## The density of YNbO4 (Cmmm) as a function of pressure

This section follows a search for the pressure at which the density of YNbO4 (Cmmm) equals 5.338 g/cm³ within 0.010 g/cm³, using PET-OMAD-S in UPET. We cannot choose the setting freely, because runs are possible only at 0, 2.5, 5 and 7.5 GPa.

At 0 GPa, the starting point, the result is 5.191 g/cm³.

As pressure raises the density, and the present value is too low, the search moves towards 2.5 GPa. With this setting we obtain 5.267 g/cm³.

A linear estimate based on the last two runs places the target at roughly 4.8 GPa. At 5 GPa, the closest setting we can use, the result is 5.339 g/cm³.

This agrees with the target within the tolerance, which concludes the search.